Screening crystals that contain cobalt for a chosen Debye temperature

We have 11 crystals that contain cobalt, and we want the one whose Debye temperature comes to 364 K, give or take 5 K. Each candidate gets its own EAM calculation in LAMMPS. The table below lists the mean nearest-neighbour distance for each candidate, taken from earlier calculations.

```
candidate	structure	mean nearest-neighbour distance (Å)
Fe5CoNi4	C2/m	2.512
Fe2CoNi4Pd	Pmma	2.503
CoNi2Pt3	C2/m	2.598
Fe2CoNi	P-6m2	2.513
CoNiPt2	I-4m2	2.623
CoNiCu2	P4mm	2.502
Co3Ag	Cu3Au type	2.632
Co2NiPd2	R3m	2.551
Ti3Co4	I4/mmm	2.532
CoPt	R-3m	2.616
FeCoNi2	R-3m	2.504
```

Among crystals that contain cobalt, earlier results show that a larger mean nearest-neighbour distance mostly comes with a lower Debye temperature. This guides which candidate we try next.

The first candidate is CoNiCu2, which gives 396 K.

Too high. Ti3Co4, whose mean nearest-neighbour distance is 2.532 Å, is larger in mean nearest-neighbour distance and gives 357 K.

From the last two results, a straight line says we need a mean nearest-neighbour distance of roughly 2.527 Å. Among the remaining crystals, Fe2CoNi is nearest with 2.513 Å. Its result is 348 K.

Fe2CoNi doesn't follow the rule of thumb, since its result lies further from the target. So there is more to it than the mean nearest-neighbour distance. With the value below the target, FeCoNi2 is tried next for its smaller mean nearest-neighbour distance of 2.504 Å. The result is 402 K.

The linear estimate from the last two results is a mean nearest-neighbour distance of about 2.510 Å. We take Fe5CoNi4 (2.512 Å), the closest one left, and get 362 K.

This is the one, so we stop the search here.